**Tuning the density of LaPb3 (Cu3Au type) by share of Pb replaced by Sn**

The task is to find the share of Pb replaced by Sn at which LaPb3 (Cu3Au type) has a density of 10.2 g/cm³, to within 0.1 g/cm³. The calculations use PBE in VASP 6.6.1. Only the settings 0, 33.3, 66.7 and 100 % are available for runs.

We start at 100 % and obtain 7.3 g/cm³. The first result, taken at an end of the range, was too low. This leaves only one direction open. Running with 33.3 % gives 9.3 g/cm³. A straight line through the last two points hits the target at about 3 %. At 0 %, the closest available, we obtain 10.2 g/cm³. The value is close enough to the target, so the search ends after three runs.